## Mean nearest-neighbour distance across crystals that contain bromine and the search for a target value

Among 14 crystals that contain bromine, I looked for one with a mean nearest-neighbour distance of 2.969 Å to within 0.020 Å. The calculations were done with PBE+D3(BJ) in the unnamed plane-wave code, one candidate at a time. The table below gives the known mean atomic mass of each candidate.

| candidate | mean atomic mass (u) |
|---|---|
| TiBr3 (R-3) | 72 |
| Ru2Br3Cl3 (Pm) | 69 |
| CdBr2 (R-3m) | 91 |
| Sb7Br3 (C2/m) | 109 |
| Zn6Sb3BrCl2 (P31m) | 76 |
| BiBr3 (P2_1/c) | 112 |
| CuAsBr4 (C2/m) | 76 |
| Cd3Br5Cl (Cm) | 86 |
| Ta2Br5Cl3 (Cm) | 87 |
| AgSbBr4 (P3m1) | 92 |
| Cd2Bi2BrClO4 (Pm) | 82 |
| MoPBr (P6_3mc) | 69 |
| BiBr (C2/m) | 144 |
| Sb4As3Br3 (C2/m) | 95 |

What helps here is that, for crystals that contain bromine, earlier results show a higher mean atomic mass mostly going with a larger mean nearest-neighbour distance. I picked candidates on that basis. First came CdBr2. Its mean nearest-neighbour distance came out at 2.795 Å. That is too low, so the next candidate has a higher mean atomic mass: Sb7Br3, with 109 u. It gave 2.961 Å. Since that is close enough to 2.969 Å, this crystal is the one the search was meant to find, and the search ends after two runs.